To find which of 8 crystals of space group P3m1 reaches a maximum zone-centre phonon frequency without LO shift of 330.1 cm⁻¹ within 30.0 cm⁻¹, candidates are calculated in turn with RPBE in VASP 6.6.1. The volume per atom of each candidate is already known from earlier calculations and is listed in the table below.

```
candidate,volume per atom (Å³)
MgSiN2,11.31
ZnHgSe2,28.26
Zn2SeS,22.74
AlInAsP,25.49
MgSiSbN,20.69
HgPbSe2,37.31
Zn2TeSe,27.69
SiGeSn2,29.85
```

In earlier results for crystals of space group P3m1, candidates with a larger volume per atom have mostly had a lower maximum zone-centre phonon frequency without LO shift. This is used here to narrow the choice.

Starting with MgSiN2, we obtain 1014.5 cm⁻¹. The result lies above the target, so the next choice is Zn2TeSe, with a larger volume per atom of 27.69 Å³. This gives 187.2 cm⁻¹. A straight line through the last two results puts the target at a volume per atom of about 24.86 Å³. Of the crystals left, AlInAsP comes nearest (25.49 Å³), and it gives 352.5 cm⁻¹. The result falls within the tolerance, so this crystal is the one sought, found after three runs.